Using PBE in GPAW with local orbitals, we calculate the minimum direct gap of one candidate after another from 11 crystals that contain arsenic until one comes within 0.06 eV of 1.19 eV. The geometries were not relaxed with the method used here but beforehand with PBEsol. The mean atomic mass of each candidate is known already. The values are these:

```
candidate   structure  mean atomic mass (u)
AlGa3AsP3         R3m                  50.5
GaAlAs2          P2/m                  61.6
Al2BAs3          Imm2                  48.3
CaBe2As2        P-3m1                  41.6
Ga2AsP         Pmn2_1                  61.3
AgAsF4           Cmmm                  43.1
Al2In2AsP3         Pm                  56.4
Al2InAs3         Imm2                  65.6
ScAlIn2As4       P3m1                  75.2
Al2AsP           P3m1                  40.0
In4AsP3         P-4m2                  78.4
```

Within crystals that contain arsenic, earlier calculations suggest that a higher mean atomic mass usually comes with a smaller minimum direct gap. That tendency guides which candidate is tried next.

First, AlGa3AsP3 is calculated, giving 1.35 eV. As the result lies above the target, the next choice is Al2In2AsP3, with a higher mean atomic mass of 56.4 u. It gives 1.13 eV. The result fits the target, so this is the crystal in question. In all, two runs were made.